For Zr (bcc), a pressure of 8 GPa is wanted, within 1 GPa. The volume per atom that gives it is found from BLYP calculations in the unnamed code. The runs are limited to 20.893, 21.842, 23.719 and 25.641 Å³.

The starting point is 23.719 Å³. There, -1 GPa is found.

20.893 Å³ is chosen next. The reason is that the current value is too low and a smaller volume means a higher pressure. The run at 20.893 Å³ gives 13 GPa.

A straight line through the last two results points to about 21.90 Å³. The closest available setting, 21.842 Å³, gives 8 GPa.

With this, the tolerance is met after three runs. No further runs are made.